The task is to find the pressure that brings the mean nearest-neighbour distance of KYMgN2 (P-4m2) to 2.358 Å within 0.003 Å. To this end, calculations were performed with PBEsol in Quantum ESPRESSO. It should be noted that results can be obtained only at 0, 1, 2, 3 and 4 GPa.

The initial run was made at 0 GPa and produced 2.397 Å. The value obtained so far is too high. Since pressure usually brings the atoms closer together, the next run was made at 2 GPa, which gives 2.369 Å. On a straight-line estimate through the last two results, the target lies at about 2.8 GPa. The next run was therefore made at 3 GPa, the nearest possible setting, and gave 2.357 Å. The search is therefore complete, having required three runs in total.